**Going through crystals of space group P4/mmm to hit a chosen maximum zone-centre phonon frequency without LO shift**

Goal: find, among 9 crystals of space group P4/mmm, a crystal with a maximum zone-centre phonon frequency without LO shift of 504 cm⁻¹, within 10 cm⁻¹. We run PET-OMAD-S in UPET on one candidate at a time. We already have the mean atomic mass for every candidate, listed below.

| candidate | mean atomic mass (u) |
|---|---|
| NiCu2Hg | 97 |
| Li2ClF | 17 |
| V2SiC | 35 |
| TiNbRu6 | 93 |
| SrCaW2Se6 | 97 |
| Cs2InTlCl6 | 80 |
| SrLi4Se2Br2 | 48 |
| Li2MgBi | 62 |
| Ba2GaSbO6 | 56 |

Here's a helpful pattern: among crystals of space group P4/mmm, the mean atomic mass and the maximum zone-centre phonon frequency without LO shift tend to move in opposite directions. A higher mean atomic mass mostly means a lower maximum zone-centre phonon frequency without LO shift.

1. First up is Li2MgBi: 311 cm⁻¹.
2. This is too low. A crystal with a lower mean atomic mass is next. This is Li2ClF, with a mean atomic mass of 17 u. It gives 502 cm⁻¹.

So this is the crystal we were looking for.